Search among crystals that contain silver for a wanted formation energy

The task was to find which of 15 crystals that contain silver had a formation energy of −1.220 eV/atom, within 0.090 eV/atom. The formation energy was calculated with PW91 in SIESTA for one candidate at a time.

The mean atomic mass of each candidate was already known and is listed below.

| candidate | mean atomic mass (u) |
|---|---|
| Li4AgCl5 (Immm) | 31 |
| Cu2AgSb (P3m1) | 89 |
| Ba2LiAgF6 (Fm-3m) | 50 |
| AgAu (P4/mmm) | 152 |
| CuAgHg (Imma) | 124 |
| Cu2Ag3AuSn2 (Pm) | 111 |
| AgTcO4 (I4_1/a) | 45 |
| MgAg (CsCl type) | 66 |
| AgMo (Pmma) | 102 |
| Rb4AgCl5 (Immm) | 63 |
| LiLaAg2 (P4/mmm) | 90 |
| CsAgCl2 (P-3m1) | 78 |
| CoAg2Sn (Pmm2) | 98 |
| AlAg (R-3m) | 67 |
| TiAl2Ag (P4/mmm) | 52 |

The choice of the next candidate followed earlier results for crystals that contain silver, in which a higher mean atomic mass was mostly accompanied by a higher formation energy.

We started with CoAg2Sn, which gave 0.247 eV/atom.

The result was above the target, and we moved to a lower mean atomic mass with TiAl2Ag (52 u), which gave −0.308 eV/atom.

Because the last result was too high, Li4AgCl5, with a lower mean atomic mass of 31 u, was calculated next and gave −1.794 eV/atom.

Drawing a straight line through the last two results gave a mean atomic mass of about 39 u for the target. We chose AgTcO4, whose mean atomic mass of 45 u was nearest among those left, and obtained −1.272 eV/atom.

With this result close enough to −1.220 eV/atom, the search among the crystals was complete.